A search over the thickness of a film with (100) faces for a target mean nearest-neighbour distance of MgGa2SiN4 (I-42m)

The task is to find the thickness of a film with (100) faces that brings the mean nearest-neighbour distance of MgGa2SiN4 (I-42m) to 1.821 Å, within 0.001 Å. Each run is a calculation with r2SCAN in the unnamed plane-wave code. Only the settings 4.5, 6.8, 9.1 and 11.4 Å can be computed. Values between them are not available.

At 4.5 Å, the starting point, the value is 1.805 Å. The value from the first run is too low. That run used the outermost setting, so nothing lies further in that direction. We therefore turn to 9.1 Å, and obtain 1.815 Å.

The step was in the right direction but too small. The next setting is 11.4 Å. There the value is 1.820 Å. This is within the tolerance. No further run is needed.